Goal: the thickness of a film with (10-10) faces that brings the density of states near the Fermi level of Mo2C (P-31m) to 0.567 states/eV per atom, within 0.007 states/eV per atom. Each run is a calculation with HSE06 in the unnamed plane-wave code. The structures used here come from earlier relaxations with r2SCAN. Runs are possible only at the following settings: 4.5, 9, 13.5 and 18 Å.

I start at 18 Å, which gives 0.550 states/eV per atom.

Only one direction is open now. The first run used the setting at the edge of the range and fell short, so the next run uses 9 Å. Its result is 0.568 states/eV per atom. The result is within the tolerance, so no further runs are needed. The search took two runs in total.